Problem: which of 13 crystals of three elements has a bulk modulus of 56.4 GPa, to within 7.0 GPa? We calculate the bulk modulus with PET-OMAD-S in UPET 0.3.1, one candidate at a time.

From earlier calculations we have the following values of mean nearest-neighbour distance for the candidates.

| candidate | mean nearest-neighbour distance (Å) |
|---|---|
| LiZnAs (half-Heusler) | 2.546 |
| MgCd2Te3 (P3m1) | 2.802 |
| Mg4GaSb (R-3m) | 2.742 |
| ZrHf3C4 (Pm-3m) | 2.313 |
| NaLi3I4 (Pm-3m) | 3.025 |
| K3SbS3 (R3c) | 2.729 |
| BaZrSe3 (Pnma) | 2.763 |
| Ca4Se3S (Pm-3m) | 2.905 |
| MoSiGe (I4mm) | 2.618 |
| Ti3Si5C8 (P-4) | 1.921 |
| K2PtCl4 (P4/mmm) | 2.557 |
| HfAlNi2 (Heusler) | 2.609 |
| Zn3TeS2 (I-4m2) | 2.391 |

Among crystals of three elements, a larger mean nearest-neighbour distance has so far mostly gone with a lower bulk modulus. This guides the choice of the next candidate.

The first candidate is K3SbS3, and its bulk modulus comes out as 16.4 GPa. With the value too low, the next choice is K2PtCl4, which has a smaller mean nearest-neighbour distance of 2.557 Å and gives 13.6 GPa. Against the expected trend, K2PtCl4 takes us further from the target. The mean nearest-neighbour distance alone does not decide the outcome, and we go on. As the value falls short of the target, the next candidate is chosen with a smaller mean nearest-neighbour distance. This is Zn3TeS2 (2.391 Å), which yields 64.7 GPa. The value exceeds the target. Next is LiZnAs, with a larger mean nearest-neighbour distance, namely 2.546 Å. The calculation gives 57.6 GPa. So this is the crystal we were looking for.